The aim is to find the strain along [0001] under uniaxial stress at which the transverse strain of Mg4SiGeO8 (P3m1) reaches 0.214 %, within 0.040 %. This is determined with PET-MAD-S 1.6 calculations in UPET. Runs are available at -1.6, -0.8, +0.8 and +1.6 % and at no intermediate or further settings.

A first run at +0.8 % results in -0.185 %. So far the result is too low. From physics, a crystal that is stretched in one direction usually shrinks across it. Accordingly, -0.8 % was run next, and it gave 0.195 %. The result is within the tolerance, which ends the search. In total, two runs were needed.